At which biaxial strain in the (0001) plane does the minimum direct gap of ScInO3 (R3c) reach 2.896 eV, within 0.009 eV? PBE calculations in the unnamed code answer this. The available settings are -4.5, -3, -1.5 and 0 %, and no others.

We start at 0 % and obtain 2.722 eV. The first run used an end setting of the range and its result was too low, so only settings on one side remain. The next is -1.5 %, which gives 2.805 eV. From a straight line through the last two points, the target lies at about -3.1 %. At -3 %, the nearest available setting, the run gives 2.865 eV.

The change helped but was not enough. At -4.5 %, further along, the result is 2.900 eV. That meets the target 2.896 eV within the tolerance. Search complete after four runs. Exactly 2.896 eV would require about -4.33 %, by interpolation between the runs.